Among 12 crystals of space group R3m, one with a minimum direct gap of 0.585 eV (tolerance 0.100 eV) is sought. Each candidate is calculated separately, r2SCAN in GPAW. The crystal structures had been relaxed with PBEsol before these calculations. Candidates with their known mean atomic mass:

```
candidate  mean atomic mass (u)
Zn2SeS                     60.4
HgPbTeS                   141.9
ZnCdTe2                   108.2
GaAlN2                     31.2
Si3GeO8                    23.7
AlInAsP                    61.9
GaAlSb2                    85.1
GaAlAs2                    61.6
GaAlP2                     39.7
ZnHgSeS                    94.3
GaInN2                     53.1
Cu3TeS3Cl                  56.2
```

Earlier results for crystals of space group R3m show that those with a higher mean atomic mass mostly have a smaller minimum direct gap. This guides the choice of the next candidate. The first candidate is AlInAsP. Its minimum direct gap comes out as 1.323 eV. To bring the value down, GaAlSb2 is chosen for its higher mean atomic mass (85.1 u). Result: 0.715 eV. From the last two results on a straight line, the target lies at about 90.1 u in mean atomic mass. The run on ZnHgSeS (94.3 u) gives 0.726 eV. ZnHgSeS went the wrong way despite its mean atomic mass, so the mean atomic mass alone does not decide. Continuing. To bring the value down, ZnCdTe2 is chosen for its higher mean atomic mass (108.2 u). Result: 1.307 eV. ZnCdTe2 does not follow the trend in mean atomic mass and moves away from the target. Proceeding with the remaining candidates. To bring the value down, HgPbTeS is chosen for its higher mean atomic mass (141.9 u). Result: 0.576 eV. HgPbTeS meets the target with 0.576 eV.